Among 16 crystals that contain oxygen, we look for a mean nearest-neighbour distance of 1.912 Å, within 0.020 Å. Calculations with WC in GPAW test the candidates one after another. Known beforehand is the mean atomic mass of each candidate:

\begin{tabular}{lrr}
\hline
candidate & structure & mean atomic mass (u) \\
\hline
SrZrO3 & cubic perovskite & 45.37 \\
BaSnO3 & cubic perovskite & 60.81 \\
ZnCdO2 & R3m & 52.45 \\
Y2Hf2O7 & Fd-3m & 58.80 \\
MgZnO2 & Pmn2\_1 & 30.42 \\
ZrO2 & I4\_1/amd & 41.07 \\
ZrO2 & P4\_2/nmc & 41.07 \\
BaTiO3 & Amm2 & 46.64 \\
Sr3TeO2 & P-3m1 & 70.41 \\
LaYGa2O6 & R32 & 46.33 \\
RbBrO3 & R3m & 42.67 \\
La2SeO2 & P-3m1 & 77.76 \\
AlGaO3 & R32 & 28.94 \\
Lu2SeO2 & P-3m1 & 92.18 \\
Sc2SeO2 & I4/mmm & 40.18 \\
LiInO2 & I4\_1/amd & 38.44 \\
\hline
\end{tabular}

We can use a trend here. Earlier results for crystals that contain oxygen show that the mean nearest-neighbour distance is mostly larger where the mean atomic mass is higher. This points to the next candidate.

The first candidate is Lu2SeO2. Its mean nearest-neighbour distance comes out at 2.353 Å.

Above target, so the search turns to a lower mean atomic mass. Y2Hf2O7 has 58.80 u and gives 2.117 Å.

A straight line through the last two results puts the target at a mean atomic mass of about 29.80 u. Of those left, MgZnO2 comes nearest, at 30.42 u. It gives 1.970 Å.

That is too high. So a crystal with a lower mean atomic mass comes next: AlGaO3, whose mean atomic mass is 28.94 u. It gives 1.915 Å.

It meets the tolerance. This crystal is the answer, found after four runs.